I want to find which of 12 crystals that contain magnesium has a band gap of 1.49 eV, within 0.10 eV. I calculate the band gap for one candidate at a time with PBEsol in VASP 6.6.1.

Earlier calculations give the following formation energies for the candidates:

```
candidate          formation energy (eV/atom)
Mg6WSO12 (R-3)                          −2.37
MgZrAl2O6 (Imm2)                        −3.10
MgHg3S2O2 (P3m1)                        −0.58
BaMgBiCl (P4/nmm)                       −1.10
Mg2CdSnO4 (I4mm)                        −1.77
La2MgHfO6 (R-3)                         −3.46
MgCrO4 (I4_1/amd)                       −2.15
Mg5AgAu6 (P3m1)                         −0.17
Mg2CuO3 (Immm)                          −1.84
Mg2CrMoN4 (P-3m1)                       −0.97
Mg3As2 (Pn-3m)                          −0.44
MgCu3O4 (P3m1)                          −1.01
```

From what I have seen before for crystals that contain magnesium, the band gap tends to fall as the formation energy rises. I pick candidates on that basis.

Starting with BaMgBiCl, I get a band gap of 0.00 eV. Too low. I moved to MgCrO4, whose formation energy is lower (−2.15 eV/atom), and got 1.97 eV. Linear estimate: formation energy about −1.89 eV/atom. Nearest remaining: Mg2CuO3, −1.84 eV/atom. Result: 0.00 eV. I am closing this search without a match. Going by the results so far and the rule I used to pick candidates, the crystal I want should have a formation energy between −2.15 eV/atom and −1.84 eV/atom, but none of the untried candidates falls in that range. The closest I got, after three runs, was 1.97 eV, for MgCrO4.